The task is to find the biaxial strain in the (0001) plane at which the strain normal to the plane of Ti (hcp) reaches 0.746 %, within 0.080 %. Calculations with MEAM in LAMMPS 22 Jul 2025 answer this. Calculations are available only at -1, -0.5, +0.5 and +1 %.

The first run is at +1 %. It gives −0.771 %.

A result that is too low calls for a change of setting. The change is chosen because a crystal that is stretched in a plane usually gets thinner across it. −0.5 % is taken next. It yields 0.379 %.

A straight line through the last two runs reaches the target at about −0.98 %. The nearest available setting is −1 %. It gives 0.754 %.

This value is close enough to the target. The search is complete.